The aim is to find the biaxial strain in the (0001) plane at which the volume per atom of CuIr (WC type) reaches 13.639 Å³, within 0.030 Å³. Calculations with PBE in SIESTA are used to answer this. Runs can be performed at 0, +0.75, +1.5 and +2.25 %, and at no settings in between.

At 0 %, the first calculation gives a value of 13.561 Å³. At this point the result is too low. It is known that stretching a crystal usually gives it more volume. This points the search toward +1.5 %, where the value is 13.819 Å³.

From the last two runs, a linear estimate puts the target at about +0.45 %. The closest setting available is +0.75 %, and there the result is 13.696 Å³. Both neighbouring settings, 0 % and +0.75 %, miss the tolerance, although the target of 13.639 Å³ lies between their results. The search therefore reports +0.75 % as the closest, with 13.696 Å³. Interpolating linearly between the two results gives an estimate of about +0.43 %.